Selecting among crystals that contain palladium by density

The candidates are 9 crystals that contain palladium, and the target is a density of 8.5 g/cm³, within 0.3 g/cm³. Calculations with vdW-DF-C09 in SIESTA 5.4.2 treat them one at a time.

The mean atomic mass of each candidate is already known and listed below.

| candidate | structure | mean atomic mass (u) |
|---|---|---|
| FeNiPd2 | P2/m | 81.84 |
| NiCu2PdSn4 | P-3m1 | 95.88 |
| LaPd5 | P6/mmm | 111.83 |
| InAu2Pd | P4/mmm | 153.79 |
| PdPt | P4/mmm | 150.75 |
| NiPd3Ir2Si3 | Pm | 94.07 |
| PdAs2 | I4/mmm | 85.42 |
| PdP2 | I4/mmm | 56.12 |
| TiPd | CsCl type | 77.14 |

Earlier results for crystals that contain palladium show that those with a higher mean atomic mass mostly have a higher density, and this guides the choice of candidates.

The search opens with LaPd5, at 10.4 g/cm³.

A value that is too high calls for a lower mean atomic mass, so NiCu2PdSn4, whose mean atomic mass is 95.88 u, is calculated next, giving 8.6 g/cm³.

The search therefore ends here, with this crystal as the one sought.